Which of 12 films that contain bismuth has an ionisation energy of 6.7 eV, within 0.1 eV? The ionisation energy is calculated with PBE in Quantum ESPRESSO, one candidate at a time. Values of the band gap, taken from earlier calculations, are listed for all candidates.

```
candidate         crystal structure                     film  band gap (eV)
BiAsO4(001)                  I4_1/a                    5.9 Å          2.555
Ba2InBi(110)                   Amm2                    7.2 Å          0.176
NaBiTe2(11-20)                 R-3m                    4.5 Å          1.540
Ba3BiN(10-10)              P6_3/mmc                   13.5 Å          0.482
CuBiTeSe(010)                Pmc2_1                    4.4 Å          0.788
Bi4PClO4(010)                  C2/m                    7.8 Å          1.081
NaBiF4(11-20)                  R-3m                    8.2 Å          4.319
LuScBiSb(11-20)                 R3m                    4.3 Å          0.505
ZnBi2O6(001)               P4_2/mnm                    5.0 Å          0.425
Li2ScBiS4(010)                 C2/m                    7.6 Å          2.440
CaMg2BiAs(11-20)                  –  10 Å, As at the surface          0.646
AlInBi2(11-20)                 R-3m                    4.3 Å          0.167
```

The choice is guided by earlier results for films that contain bismuth: a larger band gap usually comes with a higher ionisation energy. For AlInBi2(11-20), the first candidate, the ionisation energy is 4.3 eV. The value lies below the target, so Li2ScBiS4(010) is chosen for its larger band gap, 2.440 eV. It yields 5.7 eV. The last two results, joined by a straight line, suggest a band gap of about 4.064 eV. The nearest candidate still available is NaBiF4(11-20) at 4.319 eV. It gives 6.7 eV. This meets the target within the tolerance, so the search ends here with this crystal.